Here's the question: at which biaxial strain in the (100) plane does the density of KSbSe2 (P2/c) reach 3.825 g/cm³, to within 0.010 g/cm³? We answer it with PBE calculations in VASP. Our options for the calculation are -4.5, -3, -1.5 and 0 %. Any answer has to be one of these.

Our first run is at -3 %, and it returns 3.968 g/cm³. Here is the reasoning. The value is too high, and stretching a crystal usually lowers its density. Following that, we pick -1.5 % and get 3.893 g/cm³. Drawing a straight line through these two points, the target falls at roughly -0.1 %. We go to 0 %, the closest setting we can use, and get 3.820 g/cm³. That is within the tolerance, so we stop.